## Selecting from crystals of space group P-3m1 by Young's modulus

The question is which of 10 crystals of space group P-3m1 has a Young's modulus of 63 GPa, within 1 GPa. The Young's modulus is calculated for one candidate at a time with vdW-DF-C09 in SIESTA. Earlier calculations give the volume per atom of each candidate, as listed below.

```
candidate  volume per atom (Å³)
ZrSnSe4                   25.38
NbSn3S8                   21.86
PtSeS                     18.94
NiAuBi2                   22.43
NiH2O2                     7.20
ZnNiBi2                   21.55
Mg3P2                     19.66
Ag2PbS2                   21.54
HfSeS                     23.04
CdH2O2                     9.53
```

Earlier results for crystals of space group P-3m1 show that those with a larger volume per atom mostly have a lower Young's modulus, and this guides the choice.

A first calculation, for Mg3P2, yields a Young's modulus of 82 GPa. Too high. Next comes ZrSnSe4, whose volume per atom is larger, at 25.38 Å³, and its result is 63 GPa. That value lies close enough to 63 GPa, and this crystal ends the search after two runs.